# Looking through films with (110) faces for the right maximum atomic spin moment

Here is how I searched 12 films with (110) faces for a maximum atomic spin moment of 0.7 μB, to within 0.1 μB. Each candidate was calculated separately with RPBE in SIESTA. The crystal structures I started from were relaxed with PBE.

The table below lists the density of states near the Fermi level of each candidate, which I took from earlier calculations.

```
candidate     crystal structure    film  DOS within 0.2 eV of the Fermi level (states/eV per atom)
Cr3Se4(110)                C2/m   3.5 Å                                                       0.49
Ti2MnCo(110)             P4/mmm   8.4 Å                                                       0.78
VCo2Si(110)             Heusler   8.0 Å                                                       0.74
VPtSi(110)         half-Heusler   8.2 Å                                                       0.70
MnNi2Sn(110)            Heusler   8.6 Å                                                       0.64
MnZnPd2(110)               Pmmm   6.7 Å                                                       0.39
ZrCrRu2(110)             P4/mmm   4.5 Å                                                       1.22
CrAu4(110)                 I4/m   9.3 Å                                                       0.40
NiAu2Pd(110)             P4/mmm   4.1 Å                                                       1.34
Fe2CoNi(110)               Pmmm   8.2 Å                                                       1.16
FeNi(110)                  P4mm   7.1 Å                                                       1.07
Fe4Ni3(110)                C2/m  11.8 Å                                                       0.96
```

Earlier results for films with (110) faces show that those with a higher density of states near the Fermi level mostly have a smaller maximum atomic spin moment, so I used that to guide my choice.

I started with VPtSi(110), whose maximum atomic spin moment came out at 2.2 μB. The result exceeded the target, and a candidate with a higher density of states near the Fermi level was chosen, Fe2CoNi(110) at 1.16 states/eV per atom. This gave 2.9 μB. Fe2CoNi(110) went the wrong way, contrary to what I expected from its density of states near the Fermi level. So density of states near the Fermi level is only part of the picture, and I continued. Since the result exceeds the target, the next choice is NiAu2Pd(110), whose density of states near the Fermi level of 1.34 states/eV per atom is higher. It yields 0.8 μB. So this is the crystal I was looking for, and I stopped after three runs.